**MoTe2 (P6_3/mmc): reaching a target shortest interatomic distance by varying the biaxial strain in the plane normal to [001]**

We vary the biaxial strain in the plane normal to [001] for MoTe2 (P6_3/mmc). The goal is a shortest interatomic distance of 2.688 Å, within 0.001 Å. The calculations use PBEsol in the unnamed plane-wave code. The calculations can be done only at 0, +1.2, +1.8 and +2.4 %.

The first setting tried is +1.8 %. It yields 2.699 Å. The last result was too high. The next step follows from the fact that stretching a crystal usually moves its atoms apart. We therefore try 0 %. The run gives 2.688 Å. The result agrees with 2.688 Å within the tolerance. The search ends after two runs.